So here's the problem: of 10 crystals that contain tungsten, which one has an elastic constant C44 of 81.6 GPa, to within 4.0 GPa? We'll compute the elastic constant C44 one candidate at a time, with PET-OMat-S in UPET 0.3.1.

We can start from what earlier calculations tell us, namely the volume per atom of each candidate:

```
candidate        volume per atom (Å³)
WB (I4_1/amd)                    10.5
ZrWN2 (P-6)                      11.9
NaLiHfWO6 (R3)                   11.9
TaNbW (P3m1)                     18.0
AgW4 (I4/mmm)                    16.5
NbW4 (I4/mmm)                    16.5
WMoSiC (P3m1)                    12.6
Co6WMo (P4/mmm)                  11.5
AlPtW6 (Pm-3)                    15.9
TiIrWMo (F-43m)                  15.4
```

We can lean on what is known for crystals that contain tungsten. There, those with a larger volume per atom have mostly shown a lower elastic constant C44, and this guides the choice.

We start with ZrWN2, and its elastic constant C44 comes out at 154.2 GPa.

Too high. We go to a larger volume per atom and take AlPtW6, whose volume per atom is 15.9 Å³. That gives 80.7 GPa.

That meets the target: AlPtW6 gives 80.7 GPa, after two runs in total.